Screening crystals that contain indium for a target mean nearest-neighbour distance

Among 10 crystals that contain indium, a crystal with a mean nearest-neighbour distance of 2.54 Å, within 0.03 Å, was sought. Candidates were calculated one after another with PBE+D3 in SIESTA 5.4.2.

For all candidates, the mean atomic mass had already been established. It is listed below.

\begin{tabular}{lr}
\hline
candidate & mean atomic mass (u) \\
\hline
In4TeSeS2 (P3m1) & 91.2 \\
In2O3 (R-3c) & 55.5 \\
InAlN2 (Cm) & 42.5 \\
GaInN2 (Cm) & 53.1 \\
InCuO2 (R-3m) & 52.6 \\
InSe (C2/m) & 96.9 \\
Ga3In5Se5S3 (Pm) & 79.6 \\
AlGaInSb3 (Cm) & 96.1 \\
Ga3InSb4 (Amm2) & 101.4 \\
Ga3InSb3As (Amm2) & 95.5 \\
\hline
\end{tabular}

The choice was guided by earlier results for crystals that contain indium, in which a higher mean atomic mass mostly went with a larger mean nearest-neighbour distance.

The first candidate was In2O3, whose mean nearest-neighbour distance came out as 2.16 Å. Since the result was too low, the next candidate was chosen with a higher mean atomic mass. This was Ga3In5Se5S3 (79.6 u), which gave 2.53 Å. This was the crystal that had been sought, and the search ended there.